### Tuning the pressure to reach a chosen maximum atomic spin moment for TiV3O8 (P2/m)

We wanted to find the pressure at which the maximum atomic spin moment of TiV3O8 (P2/m) came to 0.91 μB, within 0.01 μB, and answered this with LDA calculations in FLEUR. The structures used here had first been relaxed with a different method, r2SCAN. The available settings were 0, 5, 10 and 15 GPa, and no calculations were made between or beyond them.

The search started with a run at 0 GPa, which gave 0.94 μB. With the first run at the end of the available range and its result too high, every remaining candidate lay on one side. We took 10 GPa next and obtained 0.88 μB.

The linear estimate from the last two runs was about 5.0 GPa. The closest setting available was 5 GPa, and it gave 0.91 μB. The value was within the tolerance of the target, which ended the search.